Goal: find which of 13 films with (100) faces that contain phosphorus has an ionisation energy of 5.6 eV, within 0.1 eV. The ionisation energy is calculated for one candidate at a time with PBE in Quantum ESPRESSO. Known mean nearest-neighbour distance of the candidates, taken from earlier calculations:

| candidate | crystal structure | film | mean nearest-neighbour distance (Å) |
|---|---|---|---|
| In3SbP2(100) | I-4m2 | 4.4 Å | 2.57 |
| Al3Ga2As3P2(100) | Imm2 | 6.0 Å | 2.40 |
| Al2PN(100) | P-4m2 | 16.0 Å | 2.06 |
| Al5As2P3(100) | Imm2 | 5.9 Å | 2.38 |
| BaGaCuP2(100) | I-4m2 | 7.9 Å | 2.52 |
| AlGa4P5(100) | I-4m2 | 3.9 Å | 2.30 |
| In5As2P3(100) | I-4m2 | 4.3 Å | 2.55 |
| VPO4(100) | I-4 | 5.2 Å | 1.61 |
| Sr2MgZnP2F2(100) | – | 8 Å, Mg at the surface | 2.41 |
| Al2InP3(100) | Cmc2_1 | 6.0 Å | 2.37 |
| ScAlAsP(100) | Pmn2_1 | 6.1 Å | 2.42 |
| AlPO4(100) | I-4 | 7.6 Å | 1.59 |
| Ga2InAsP2(100) | Imm2 | 4.0 Å | 2.38 |

Guide for the choice: in earlier results for films with (100) faces that contain phosphorus, mean nearest-neighbour distance and ionisation energy mostly move in opposite directions, a larger mean nearest-neighbour distance with a lower ionisation energy.

Ga2InAsP2(100) is calculated first and gives 5.4 eV. That is below the target, so the next candidate should have a smaller mean nearest-neighbour distance: AlGa4P5(100), whose mean nearest-neighbour distance is 2.30 Å. It gives 5.7 eV. Close enough to 5.6 eV, so this crystal is the one looked for.